For a set of 13 crystals that contain fluorine, a candidate with a minimum direct gap of 4.28 eV, within 0.20 eV, was sought. The calculations were performed with GPAW and SCAN, one candidate at a time. The candidates are listed below together with their known mean atomic mass.

| candidate | mean atomic mass (u) |
|---|---|
| InF (rock salt) | 67 |
| Na3TlF6 (Fm-3m) | 39 |
| K3SeF (Pm-3m) | 43 |
| Na3YF6 (Fm-3m) | 27 |
| KF (rock salt) | 29 |
| CsKPtF6 (F-43m) | 53 |
| BaLiF3 (cubic perovskite) | 40 |
| RbF (zinc blende) | 52 |
| TlF (rock salt) | 112 |
| K3TeF (Pm-3m) | 53 |
| CsCdF3 (cubic perovskite) | 60 |
| In2SiF6 (Fm-3m) | 41 |
| AlF3 (ReO3 type) | 21 |

The choice of the next candidate was based on earlier results for crystals that contain fluorine, according to which a higher mean atomic mass is mostly accompanied by a smaller minimum direct gap.

The search was started with K3TeF, giving 3.14 eV.

A crystal with a lower mean atomic mass was required, since the result was too low. For In2SiF6, with 41 u, the calculation yielded 4.19 eV.

Agreement within the tolerance was thereby obtained, and the search among the crystals was ended after two runs.